For Th (fcc), I searched for the share of Th replaced by Sc that gives a density of 9.268 g/cm³ within 0.400 g/cm³, using calculations with r2SCAN+rVV10 in VASP 6.6.1. My calculations are limited to the settings 0, 25, 50, 75 and 100 %.

I began with a run at 75 %, which gave 5.782 g/cm³. The first result was too low. To see which direction would bring it up, I also calculated at 50 % and got 8.136 g/cm³. I had moved in the right direction but was still short of the target, so my next run was at 0 %, further along. The result was 12.163 g/cm³. Using the last two runs for a linear estimate, I expected the target at roughly 36 %. At 25 %, the closest setting I had, the result was 10.122 g/cm³. So the search ended here. The settings 25 % and 50 % are next to each other, and their results bracket 9.268 g/cm³ without either being close enough. I report 25 % as the closest, with 10.122 g/cm³. Drawing a straight line between the two results, I estimate that the target would be reached at about 36 %.